# Finding a crystal with the wanted shear modulus among crystals that contain oxygen

This search covers 11 crystals that contain oxygen. The goal is a shear modulus of 161 GPa within 3 GPa, and we calculate candidates one at a time using PET-OMat-S in UPET.

The table below lists the volume per atom for each candidate, taken from earlier calculations.

| candidate | structure | volume per atom (Å³) |
|---|---|---|
| Al2MoO6 | P-31m | 9.55 |
| LaAl2BiO6 | R3 | 11.20 |
| TiIr2WO8 | Cmm2 | 11.26 |
| RuBiO3 | R3c | 12.36 |
| LaFeSO2 | P4/mmm | 15.31 |
| Ba2TaAlO6 | Fm-3m | 13.06 |
| YVPb2O6 | Amm2 | 16.21 |
| KBiO3 | cubic perovskite | 15.79 |
| HfIrRu2O8 | C2/m | 11.32 |
| Bi2SeO2 | I4/mmm | 19.06 |
| Zn3Cd2CuO6 | P3m1 | 13.72 |

Earlier results for crystals that contain oxygen show that those with a larger volume per atom mostly have a lower shear modulus, which helps choose where to look next.

The first candidate is RuBiO3, and its shear modulus comes out as 54 GPa. That is too low, so a crystal with a smaller volume per atom is next: Al2MoO6, whose volume per atom is 9.55 Å³. It gives 159 GPa. This is the crystal we were looking for, so the search stops here.